### Tuning the lattice parameter a of CaO (rock salt) by share of O replaced by Se

The aim was to find the share of O replaced by Se at which the lattice parameter a of CaO (rock salt) came to 5.68 Å, within 0.06 Å. The runs used PET-OMAD-S in UPET. Only a fixed set of settings was available for the simulations: 0, 25, 50, 75 and 100 %.

Starting at 100 %, the calculation returned 5.87 Å. The first run had used the setting at one end of the range, and its value came out too high. That left only settings on one side, so the next run used 50 %, which gave 5.44 Å. The last two runs, joined by a straight line, pointed to roughly 78 %. At 75 %, the closest setting on offer, the result was 5.67 Å. The value was within the tolerance of the target, which ended the search after three runs.